The task was to set the biaxial strain in the (010) plane so that TiAlCoMo (Pmmm) had a density of states near the Fermi level of 1.121 states/eV per atom, within 0.005 states/eV per atom. Calculations with PBE in CP2K 2026.2 answered it. We could run the calculations at -3, -1.5, 0, +1.5 and +3 % and at no other settings.

First we tried +3 %. That gave 1.162 states/eV per atom. The first run sat at the edge of the available settings, and its value came out too high. That left one side to search. 0 % came next and gave 1.108 states/eV per atom. The target lay between the results at 0 % and +3 %. So we tried +1.5 %, between them. It gave 1.132 states/eV per atom. 0 % and +1.5 % were neighbouring settings. The target of 1.121 states/eV per atom lay between their results. Neither result was within the tolerance. The closer one was +1.5 %, at 1.132 states/eV per atom. A straight line between the two results reached the target at about +0.8 %.